The task is to find the biaxial strain in the (0001) plane at which the minimum direct gap of Al3AsP2 (P3m1) reaches 2.694 eV, within 0.007 eV. G0W0@PBE calculations in ABINIT provide the answer. The structures are relaxed with PBE first and then used as they are. The available runs cover 0, +0.8, +1.6 and +2.4 % and no settings in between.

At 0 %, the first run yields 3.023 eV. The search opens at the extreme end of the range, and the result there is too high. That leaves settings on one side only. We run +1.6 % next and obtain 2.716 eV.

Progress is in the right direction but insufficient, so we push on to +2.4 %. This gives 2.680 eV. The available settings do not include one that hits the target. Settings +1.6 % and +2.4 % are adjacent and their results enclose 2.694 eV, but both miss the tolerance. Setting +2.4 % gives the closer value, 2.680 eV. A straight line through the two results crosses the target at about +2.09 %.